For ZnCd3Se3S (Pm) we are looking for the biaxial strain in the (001) plane that gives a density of 5.033 g/cm³, with a tolerance of 0.006 g/cm³. The calculations use PBE in GPAW 26.7.0. The settings we can run are 0, +0.8, +1.6 and +2.4 %, and those are the only ones available to us.

The first run is at 0 %, and it gives 5.155 g/cm³. Here the physics tells us where to go: stretching a crystal usually lowers its density. Our value is too high, so we step to +1.6 % and get 5.072 g/cm³. The linear estimate from the last two runs is about +2.35 %. We take +2.4 %, the nearest setting we have, which gives 5.031 g/cm³. That falls within the tolerance, so we are done.

The table below lists every run from this section, in the order we ran them.

| strain (%) | density (g/cm³) |
|---|---|
| 0 | 5.155 |
| 1.6 | 5.072 |
| 2.4 | 5.031 |